### Candidate selection for a required minimum optical phonon frequency among crystals of space group I-4m2

This memo sets out a search among 9 crystals of space group I-4m2 for a minimum optical phonon frequency of 43.7 cm⁻¹ within 4.0 cm⁻¹, calculating one candidate at a time with PBE in VASP. Previous calculations provide the mean nearest-neighbour distance for each candidate, as follows.

```
candidate,mean nearest-neighbour distance (Å)
LuYV2O8,1.8157
ZrSiO4,1.8454
In3Sb2P,2.7472
In3SbAs2,2.7253
In5Sb3As2,2.7744
Al2Ga3N5,1.9370
ZrHfGe2O8,1.8426
Ga3As2N,2.2775
ZrHfSi2O8,1.7222
```

Among crystals of space group I-4m2, a larger mean nearest-neighbour distance has generally gone with a lower minimum optical phonon frequency in earlier results, and the search is steered accordingly.

The first calculation, for Ga3As2N, yields 66.6 cm⁻¹.

The value exceeds the target. We therefore moved to In3SbAs2, whose mean nearest-neighbour distance is larger at 2.7253 Å, and obtained 42.3 cm⁻¹.

That identifies the crystal sought. The search is complete after two runs.